Calculations with HSE06+D3(BJ) in the unnamed plane-wave code, done for one candidate at a time, are used to find which of 11 crystals of three elements has an effective hole mass of 0.35 mₑ, within 0.07 mₑ. With r2SCAN+D3(BJ), the crystal structures had been relaxed prior to the calculations reported here. Earlier calculations give the following values of minimum direct gap for the candidates.

| candidate | minimum direct gap (eV) |
|---|---|
| HfTiS4 (P-3m1) | 1.107 |
| ZnH6C2 (P2_1/c) | 5.701 |
| ScSiSe3 (R-3) | 2.155 |
| H2C7O6 (P-1) | 3.255 |
| WMo3S8 (Imm2) | 2.012 |
| H2Se6C7 (P-1) | 1.787 |
| TeH8C13 (P2/c) | 2.978 |
| TiGeTe6 (C2/m) | 0.751 |
| Ge3As2P (C2/m) | 1.096 |
| CdH6C2 (P2_1/c) | 4.889 |
| GeBiTe3 (P-31m) | 0.825 |

Guiding the choice is a trend seen in earlier results for crystals of three elements: a larger minimum direct gap mostly goes with a larger effective hole mass.

A first calculation, for WMo3S8, yields an effective hole mass of 0.67 mₑ. Too high. Moving to a smaller minimum direct gap, the next choice is HfTiS4 (1.107 eV), which yields 2.63 mₑ. The result for HfTiS4 moved away from the target, against the rule of thumb, so the minimum direct gap is not all that counts. The search continues. For TiGeTe6, chosen for its smaller minimum direct gap of 0.751 eV after a result that was too high, the calculation gives 0.37 mₑ. That is close enough to 0.35 mₑ, so the search stops after three runs.